The aim is to find, among 11 elemental crystals, one with a Young's modulus of 80.9 GPa ± 9.0 GPa. Candidates are calculated one by one with PET-OMAD-S in UPET. The following table gives the volume per atom of every candidate. The values come from earlier calculations.

\begin{tabular}{lrr}
\hline
candidate & structure & volume per atom (Å³) \\
\hline
Sn & diamond & 34.8 \\
Se & Pmma & 21.8 \\
Mo & bcc & 15.3 \\
Ba & fcc & 58.6 \\
Y & hcp & 31.3 \\
Ca & I4/mmm & 40.5 \\
Sb & Pm-3m & 28.7 \\
Au & fcc & 16.9 \\
Be & fcc & 7.9 \\
Na & bcc & 36.2 \\
Ca & bcc & 40.1 \\
\hline
\end{tabular}

Among elemental crystals, earlier results link a larger volume per atom to a lower Young's modulus in most cases. We use this to choose.

We start with Be, which gives 263.6 GPa. Too high. Next is Na, whose volume per atom is larger at 36.2 Å³. The result is 5.9 GPa. A straight line through the last two results puts the target at a volume per atom of about 28.0 Å³. Of those left, Sb is nearest, with 28.7 Å³. It gives 79.1 GPa. This meets the target. Sb gives 79.1 GPa. The search took three runs.